Tuning the uniaxial stress of CaBe2As2 (P-3m1) by strain along [0001] under uniaxial stress

The aim is to find the strain along [0001] under uniaxial stress at which CaBe2As2 (P-3m1) has a uniaxial stress of 1.388 GPa, to within 0.300 GPa. Calculations were carried out with r2SCAN in GPAW. Calculations are available only at -2, -1, +1 and +2 %.

The first run, at −1 %, gives −1.440 GPa. So far the value is too low. It is known that more stretching needs more tensile stress. The search therefore continues with +1 %, and the result is 1.424 GPa. The tolerance is satisfied with this run, which concludes the search after two runs.